At which biaxial strain in the (110) plane does the minimum direct gap of SiC (zinc blende) come to 4.391 eV, within 0.020 eV? We answer this with PBE runs in GPAW. The setup allows runs at 0, +1, +2 and +3 % and at no other settings.

We begin with 0 %, which yields 4.522 eV. The first run sits at an end of the available settings and comes out too high. That leaves settings on one side only. Next is +1 %, which gives 4.380 eV.

This meets the target of 4.391 eV, so no further runs are needed. We interpolate between runs and find that exactly 4.391 eV corresponds to about +0.92 %.